In this section I look for the biaxial strain in the (0001) plane that brings the strain normal to the plane of ZnAl3GaCdO8 (R3m) to 0.43 %, within 0.09 %, with calculations done in MACE at the MACE-MPA-0 level. Only the settings -1.5, -0.75, +0.75 and +1.5 % were available for the runs.

The first run, at -1.5 %, gives 0.93 %.
Physics gives a clear hint here: a crystal that is stretched in a plane usually gets thinner across it. With the value too high, the next setting to try was +0.75 %, and it produced -0.47 %.
According to a straight line through the last two points, the target lies at about -0.70 %. The nearest setting that can be used is -0.75 %, which gives 0.46 %.
This value is sufficiently close to the target, and so no further runs were needed.